**Finding the biaxial strain in the (001) plane that gives Cd2SeS (P-4m2) a chosen density**

The aim is to find the biaxial strain in the (001) plane at which Cd2SeS (P-4m2) has a density of 5.17 g/cm³, to within 0.01 g/cm³. Each trial setting is calculated with PBEsol using CP2K. Runs are available at 0, +1.5, +3 and +4.5 % and at no other settings.

The first run, at 0 %, gives 5.20 g/cm³. The value obtained so far is too high. Since stretching a crystal usually lowers its density, the next run uses +3 %, which gives 5.13 g/cm³. Drawing a straight line through the last two points puts the target near +1.3 %. We run the closest available setting, +1.5 %, and obtain 5.16 g/cm³. The result is close enough to the target of 5.17 g/cm³, and no further runs are needed.

The following table gathers the runs described above, kept in the order in which they were done.

\begin{tabular}{lr}
\hline
strain (\%) & density (g/cm³) \\
\hline
0 & 5.20 \\
3 & 5.13 \\
1.5 & 5.16 \\
\hline
\end{tabular}